## Identifying films that contain molybdenum with a target density of states near the Fermi level

The aim is to identify, from 14 films that contain molybdenum, a crystal whose density of states near the Fermi level equals 1.21 states/eV per atom with a tolerance of 0.03 states/eV per atom. Candidates are calculated one after another with PBE in the unnamed code.

The mean nearest-neighbour distance of each candidate, known from earlier calculations, is listed below.

\begin{tabular}{lrrr}
\hline
candidate & crystal structure & film & mean nearest-neighbour distance (Å) \\
\hline
MoP(11-20) & WC type & 8.1 Å & 2.42 \\
NbMoAs2(10-10) & P-3m1 & 8.6 Å & 2.51 \\
TiMo2Si6(001) & C222 & 6.5 Å & 2.52 \\
Ti3Ni2Mo5(010) & – & 12 Å, Ni at the surface & 2.56 \\
NbMo(010) & Cmmm & 4.6 Å & 2.61 \\
MoC(11-20) & WC type & 4.4 Å & 2.08 \\
Zr2NbMoC4(010) & C2/m & 4.8 Å & 2.16 \\
VWMoSi6(100) & Fmm2 & 9.1 Å & 2.54 \\
TiAl6Mo(010) & C2/m & 3.8 Å & 2.62 \\
Ta3Mo3N4(110) & P4mm & 8.6 Å & 2.10 \\
Co3Mo(0001) & P6\_3/mmc & 4.1 Å & 2.40 \\
TiMo(010) & Cmmm & 21.0 Å & 2.68 \\
NbWMo2(010) & Cmm2 & 9.1 Å & 2.70 \\
WMoN2(100) & Imm2 & 7.2 Å & 2.12 \\
\hline
\end{tabular}

The choice of candidates is guided by the observation, from earlier results for films that contain molybdenum, that a larger mean nearest-neighbour distance tends to coincide with a higher density of states near the Fermi level.

For the first candidate, VWMoSi6(100), the calculated density of states near the Fermi level is 0.68 states/eV per atom.

Since the result lies below the target, the next candidate should have a larger mean nearest-neighbour distance. The choice is TiMo(010) (2.68 Å), giving 1.22 states/eV per atom.

Agreement with 1.21 states/eV per atom is achieved within the tolerance, identifying this crystal as the one sought.